Search for the number of layers at which ZrSe2 (CdI2 type) reaches a given electron affinity

At which number of layers does the electron affinity of ZrSe2 (CdI2 type) reach 4.97 eV, within 0.01 eV? Calculations with HSE06 in VASP answer this. All calculations use structures relaxed earlier with PBE+D3(BJ). Calculations can be run at 1, 2, 3 and 5 layers and at no other settings.

Run 1 at 3 layers: 5.08 eV.

The value is too high. With only one run the direction is unknown, so the next run probes 5 layers and gives 5.11 eV.

The last step went the wrong way, so the next run is at 2 layers, on the other side. It gives 5.04 eV.

Since the last step fell short, the next run goes on to 1 layer and gives 4.97 eV.

That is close enough to 4.97 eV, and no further runs are made.